At what strain along [0001] under uniaxial stress does the mean nearest-neighbour distance of GaAgO2 (R-3m) reach 2.0461 Å, within 0.0008 Å? Calculations with LAK in VASP 6.6.1 answer the question. Runs were possible at a fixed set of values, namely -0.8, 0, +0.8 and +1.6 %.

The search begins at 0 %, which gives 2.0511 Å. A known effect guides the next step: stretching a crystal usually moves its atoms apart. The value so far is too high. So the search moves to -0.8 %. That run gives 2.0457 Å. This meets the target closely enough, and the search ends. Interpolating between the calculated points gives about -0.741 % for exactly 2.0461 Å.